### Finding a crystal with the right minimum direct gap among crystals that contain gallium

We want to find, among 11 crystals that contain gallium, a crystal with a minimum direct gap of 0.73 eV, allowing 0.05 eV either way. The minimum direct gap is calculated for one candidate after another with r2SCAN+D3(BJ) in GPAW 26.7.0. Before these calculations, the crystal structures had been relaxed with a different method, PBEsol. Before starting, it helps to list what we already know: the mean atomic mass of every candidate.

| candidate | structure | mean atomic mass (u) |
|---|---|---|
| Ga4SbAsP2 | Pmm2 | 67 |
| ZnGa6SiN8 | Pm | 39 |
| Ga3AsP2 | I-4m2 | 58 |
| GaInP2 | P-4m2 | 62 |
| Ga2O3 | C2/m | 37 |
| GaAgTe2 | I-42d | 108 |
| Ga2InP3 | I-4m2 | 58 |
| Ga2O3 | Cmcm | 37 |
| AlGaIn2N4 | P3m1 | 48 |
| Al2Ga2AsN3 | Fmm2 | 39 |
| Ga3AsP2 | P3m1 | 58 |

When we look at earlier results for crystals that contain gallium, a higher mean atomic mass tends to go with a smaller minimum direct gap. That gives us a sensible way to choose. We start with AlGaIn2N4. The calculation gives 1.02 eV. Too high. The next candidate should have a higher mean atomic mass, so we take Ga2InP3, at 58 u, and get 1.70 eV. This is a reminder that a rule of thumb can fail: Ga2InP3 took us further from the target. The mean atomic mass is not the only factor, so we keep searching. To bring the value down toward the target, we try GaAgTe2, with a higher mean atomic mass of 108 u. The result is 0.75 eV. This is within the tolerance of the target, so this crystal is the one we were looking for.